The biaxial strain in the (001) plane at which the minimum direct gap of GeSnSeS (Pmc2_1) reaches 1.31 eV, within 0.01 eV, is determined from HSE06@PBE calculations performed with GPAW 26.7.0. The crystal structures had been relaxed beforehand with rev-vdW-DF2. The search was confined to the discrete settings -2, -1, 0, +1 and +2 %.

An initial run at 0 % yields 1.38 eV.

This exceeds the target, and with only one run available the direction of change is unknown. A run at -2 % gives 1.31 eV.

The tolerance is therefore satisfied, and the search was completed after two runs.